Here the task was to find, among 9 crystals of space group R3m that contain chlorine, a crystal with a band gap of 0.4 eV (tolerance 0.1 eV). We worked through them one by one with r2SCAN calculations in GPAW. The structures we used had already been relaxed with PBE, a different method from the one used here. What we knew going in was the mean atomic mass of each candidate, shown below.

```
candidate    mean atomic mass (u)
Cs2PtI3Cl3                    105
CsGeCl3                        62
Tl2GeI3Cl3                    108
Cs2IrI3Cl3                    105
GaCuPCl                        50
LiCuBrCl                       46
InTlGeI3Cl3                    98
Na3LiBrCl3                     33
NaLiICl                        48
```

Earlier results for crystals of space group R3m that contain chlorine showed that those with a higher mean atomic mass mostly had a smaller band gap. We used that to guide the choice.

We picked LiCuBrCl to start with, and it came out at 1.8 eV.

With the result above the target, we chose CsGeCl3, which had a higher mean atomic mass at 62 u, and got 2.4 eV.

CsGeCl3 broke the rule of thumb and moved away from the target, so more than mean atomic mass was at play. The search went on. To bring the value down, the next pick had a higher mean atomic mass. It was InTlGeI3Cl3, whose mean atomic mass was 98 u, and the result was 0.4 eV.

That matched the target of 0.4 eV, and the search ended after three runs.